**Biaxial strain in the (0001) plane required for a target Fermi velocity in La (hcp)**

The task is to find the biaxial strain in the (0001) plane at which the Fermi velocity of La (hcp) reaches 3.713 ×10⁵ m/s, within 0.008 ×10⁵ m/s. This is determined by calculations with PBEsol in the unnamed code. Permitted settings for the runs: -1.6, -0.8, 0, +0.8 and +1.6 %.

Run 1 at 0 % gives 3.728 ×10⁵ m/s. The result exceeds the target. A second run at -0.8 %, needed to establish the direction, yields 3.754 ×10⁵ m/s. A straight line through the last two runs reaches the target at about +0.46 %. The nearest available setting is +0.8 %, which gives 3.688 ×10⁵ m/s. Of the available settings, 0 % and +0.8 % are neighbours whose results lie on either side of the target of 3.713 ×10⁵ m/s, both outside the tolerance. 0 % gives the closest value, 3.728 ×10⁵ m/s. The target would be reached at about +0.30 % on a straight line between the two results.